Calculations with LDA in VASP 6.6.1 were performed for one candidate at a time, in order to identify among 11 crystals of space group P-4m2 one whose band gap is 1.5 eV, within 0.1 eV.

The candidates are listed below together with their formation energy, as determined in earlier calculations.

```
candidate,formation energy (eV/atom)
Hf3SnO8,-3.46
MgZnTe2,-0.59
In2Au2PdSb,-0.10
CsKMgSe2,-0.89
ZrSiO4,-3.02
Mg3MnTe4,-0.54
InBN2,-0.30
Zr3HfS8,-1.51
GePb2C,1.06
Al2SbP,-0.30
Ga2SbAs,-0.18
```

Earlier results for crystals of space group P-4m2 show that those with a higher formation energy mostly have a smaller band gap. This relation was used to guide the choice of candidates.

1. First, Mg3MnTe4 was calculated, yielding a band gap of 1.2 eV.
2. Too low a result led to the choice of a crystal with a lower formation energy, namely CsKMgSe2 (-0.89 eV/atom), which yielded 1.5 eV.

The result matches the target of 1.5 eV, and the search among the crystals was ended.